The aim is to find, among 9 crystals with the wurtzite structure, one with a band gap of 1.72 eV, within 0.20 eV. Candidates are calculated one by one with GLLB-SC in GPAW. Geometries were taken from a prior relaxation with LDA.

The mean atomic mass of each candidate is already known and is listed below.

| candidate | mean atomic mass (u) |
|---|---|
| ZnO | 40.7 |
| GaAs | 72.3 |
| BN | 12.4 |
| AlP | 29.0 |
| SnC | 65.4 |
| GaN | 41.9 |
| ZnS | 48.7 |
| SiC | 20.0 |
| AlN | 20.5 |

Trend from earlier results, limited to crystals with the wurtzite structure: higher mean atomic mass, mostly smaller band gap. Candidates are picked accordingly.

Run 1 is AlP. Its band gap is 3.27 eV.

The result exceeds the target. Next is a crystal with a higher mean atomic mass, GaN (41.9 u), which gives 3.44 eV.

The result for GaN lies further from the target, although the mean atomic mass suggested otherwise. The search continues with this in mind. To bring the value down, SnC is taken next, with a higher mean atomic mass of 65.4 u. It gives 1.62 eV.

With 1.62 eV, SnC meets the target after three runs.